Finding a target minimum direct gap among films with (100) faces that contain selenium

This entry searches 11 films with (100) faces that contain selenium for a minimum direct gap of 0.78 eV, within 0.04 eV. Each candidate is calculated in turn with PBEsol in Quantum ESPRESSO.

Below is the mean nearest-neighbour distance for every candidate. These values were calculated earlier.

| candidate | crystal structure | film | mean nearest-neighbour distance (Å) |
|---|---|---|---|
| Sc2GeTe2Se2(100) | Imm2 | 11.2 Å | 2.62 |
| MgCd4Se5(100) | I-4m2 | 6.4 Å | 2.58 |
| Zn4CdSe5(100) | I-4m2 | 8.1 Å | 2.42 |
| Zn3CdHgSe5(100) | Imm2 | 8.2 Å | 2.44 |
| Pb5TeSe2S2(100) | I4mm | 8.6 Å | 2.82 |
| ZrHfSe4(100) | I-4m2 | 10.5 Å | 2.54 |
| Cs2NbCuSe4(100) | Fddd | 5.7 Å | 2.66 |
| Cd3Hg2Se5(100) | I-4m2 | 6.5 Å | 2.60 |
| Pb2TeSe(100) | C2/m | 14.5 Å | 2.98 |
| Sc2GeTe3Se(100) | Imm2 | 8.6 Å | 2.68 |
| La3Ga3Se2O7(100) | – | 8 Å, Se at the surface | 2.09 |

Earlier data on films with (100) faces that contain selenium link the mean nearest-neighbour distance to the minimum direct gap. A larger mean nearest-neighbour distance there mostly means a smaller minimum direct gap. This directs the search.

Starting with Zn3CdHgSe5(100) gives 1.16 eV. This is too high. A crystal with a larger mean nearest-neighbour distance is next: Cs2NbCuSe4(100), with 2.66 Å. It gives 0.24 eV. A straight line through the last two results puts the target at a mean nearest-neighbour distance of about 2.53 Å. Of the candidates left, ZrHfSe4(100) comes nearest, with 2.54 Å. It gives 0.77 eV. This crystal is the match. The search took three runs.